Finding the biaxial strain in the (0001) plane that gives NaLiNb2O6 (R3) a target in-plane stress

We ask at which biaxial strain in the (0001) plane the in-plane stress of NaLiNb2O6 (R3) reaches 4.107 GPa, within 0.500 GPa. We answer this with PBE calculations in VASP. Calculations are available only at -1.6, -0.8, +0.8 and +1.6 %.

Our first run uses +0.8 % and returns 2.221 GPa. The current result is too low. It is known that more stretching needs more tensile stress. This points to +1.6 %, which yields 4.327 GPa. The target, 4.107 GPa, is thus met within the tolerance. In total the search took two runs.